Searching crystals of space group P2_1/c that contain oxygen for a target mean nearest-neighbour distance

The question is which of 13 crystals of space group P2_1/c that contain oxygen has a mean nearest-neighbour distance of 1.8127 Å, within 0.0200 Å. The mean nearest-neighbour distance is calculated with MACE-MPA-0+D3(BJ) in MACE 0.3.16, one candidate at a time.

Known values of mean atomic mass for the candidates are as follows.

```
candidate  mean atomic mass (u)
Ca2SiO4                   24.61
La2ScInO6                 53.36
ZrTiO4                    33.85
Y2ZrHgO6                  56.56
La2CdSnO6                 60.49
CaMgO4                    21.40
SbAsO3                    48.94
Sr2TaBiO6                 66.12
SiP2O7                    20.20
GeSnO4                    42.56
NaTeHO4                   30.80
Y2ZrCdO6                  47.74
Y2ZrZnO6                  43.04
```

Earlier results show a trend among crystals of space group P2_1/c that contain oxygen: the mean atomic mass and the mean nearest-neighbour distance mostly rise together, so a higher mean atomic mass points to a larger mean nearest-neighbour distance. The candidates are chosen accordingly.

First, La2ScInO6 is calculated, giving a mean nearest-neighbour distance of 2.1740 Å. The next candidate, Ca2SiO4, has a lower mean atomic mass of 24.61 u, chosen because the last result was too high. Its result is 1.8357 Å. A linear estimate from the last two results places the target near a mean atomic mass of 22.66 u. The closest remaining candidate is CaMgO4 (21.40 u), which yields 1.7329 Å. The results so far, read with the rule that directed the search, narrow the mean atomic mass of the wanted crystal to the range from 21.40 u to 24.61 u. No candidate not yet computed falls within it, so the search ends here after three runs. The best approach to the target of 1.8127 Å was 1.8357 Å, obtained for Ca2SiO4.